# Among crystals of space group Pmm2, one crystal with the wanted Debye temperature

The task is to find, among 11 crystals of space group Pmm2, one whose Debye temperature equals 257 K to within 20 K. Candidates are calculated one after another with PET-OMat-S, using UPET. Previous calculations have established the mean nearest-neighbour distance of all the candidates, which are summarised in the table below.

| candidate | mean nearest-neighbour distance (Å) |
|---|---|
| Ti3TaSi4 | 2.66 |
| TaNb3N4 | 2.24 |
| Al5InAs4P2 | 2.46 |
| AlBSbP | 2.19 |
| CuAuPtRu | 2.68 |
| TaWMo2P4 | 2.47 |
| TaVCN | 2.14 |
| Ge7Pb | 2.54 |
| CoCu5AgPt | 2.56 |
| MgZnCd2Te3Se | 2.69 |
| HfTa2NbN4 | 2.24 |

The choice of candidates is guided by a trend seen in earlier results for crystals of space group Pmm2, in which a larger mean nearest-neighbour distance is mostly accompanied by a lower Debye temperature.

Calculated first, Ti3TaSi4 has a Debye temperature of 480 K. Since the value is too high, the next candidate should have a larger mean nearest-neighbour distance. MgZnCd2Te3Se, with 2.69 Å, gives 184 K. Since the value is too low, the next candidate should have a smaller mean nearest-neighbour distance. CuAuPtRu, with 2.68 Å, gives 256 K. This is the crystal the search was meant to find, and it took three runs to reach it.